The target was an effective electron mass of 0.51 mₑ, within 0.02 mₑ, and the candidates were 11 crystals that contain tin. I calculated them one at a time with SCAN in GPAW. I used structures that had been relaxed beforehand with r2SCAN. The table below lists the band gap of each candidate, taken from earlier calculations.

```
candidate         structure  band gap (eV)
WSnO5                Pmc2_1          0.988
Hf2SnO6               P-3m1          3.199
Cs2SnF6               Fm-3m          6.646
SiSn3O8                Immm          2.207
BaZr2SnO6             I-42m          3.018
Cs2SnCl6              Fm-3m          3.151
WSnO5                  I4mm          2.584
SnPbO3     cubic perovskite          2.190
Si3SnO8                P3m1          3.883
CsSnI3     cubic perovskite          0.449
Cs2SnBr6              Fm-3m          1.778
```

Among crystals that contain tin, earlier results showed band gap and effective electron mass mostly rising together: a larger band gap usually meant a larger effective electron mass. This guided the choice.

The first candidate was Cs2SnCl6, and its effective electron mass came out as 0.61 mₑ. Too high, so I moved to a smaller band gap and tried BaZr2SnO6, whose band gap is 3.018 eV. The result was 0.51 mₑ. Since that was close enough to 0.51 mₑ, this crystal was the one sought.